## Which biaxial strain in the (001) plane gives AlFeRe2 (Pmmm) the wanted Fermi velocity

Here is how I found the biaxial strain in the (001) plane at which AlFeRe2 (Pmmm) has a Fermi velocity of 4.024 ×10⁵ m/s, to within 0.020 ×10⁵ m/s. All runs were done with r2SCAN in VASP. The settings open to us are -2.25, -1.5, -0.75 and 0 %, and no other values can be run.

The first run, at 0 %, gave 4.195 ×10⁵ m/s. With the first run at the very end of the range and its value too high, there was just one direction left to go. -1.5 % came next and gave 3.921 ×10⁵ m/s.

A linear estimate from the last two runs gives roughly -0.94 %, and since -0.75 % is the nearest available setting, I ran that and obtained 4.029 ×10⁵ m/s. Since this lies within the tolerance, the search was complete after three runs.

To keep things in one place, I have collected all of those runs below, in the order they were made.

```
strain (%),mean Fermi velocity (×10⁵ m/s)
0,4.195
-1.5,3.921
-0.75,4.029
```